The aim is to find, among 14 crystals of three elements, a crystal whose minimum direct gap is 3.1 eV to within 0.1 eV. Each candidate is calculated in turn with MS2 using GPAW 26.7.0. The crystal structures were relaxed beforehand with PBEsol.

For all candidates the mean atomic mass is known in advance, as shown in the following table.

```
candidate                  mean atomic mass (u)
NaClF2 (R-3m)                                24
TaNbN2 (Imm2)                                75
Mg3ZnO4 (Pm-3m)                              25
Ru2SiGe (P2_1)                               76
TiGeO4 (I4_1/a)                              31
GeSnO3 (cubic perovskite)                    48
Al4SbAs3 (Cm)                                57
ZrHfO4 (P-4m2)                               56
NbCu3Te4 (P-43m)                             99
AlInO3 (R3)                                  38
Mg2SeS (P-4m2)                               40
ScBiO3 (P3m1)                                60
Si3SnO8 (C2/m)                               28
InAlN2 (Pm)                                  42
```

In earlier results for crystals of three elements, those with a higher mean atomic mass have mostly had a smaller minimum direct gap, and this guides the choice here.

For the first candidate, InAlN2, the calculated minimum direct gap is 2.0 eV. As the result lies below the target, the search continues with NaClF2, where the mean atomic mass is lower at 24 u, and obtains 4.2 eV. From a straight line through the last two points, the target should lie at a mean atomic mass of around 33 u. TiGeO4, at 31 u, is the closest of those left and gives 3.1 eV. Since this meets the target value 3.1 eV, the search is finished.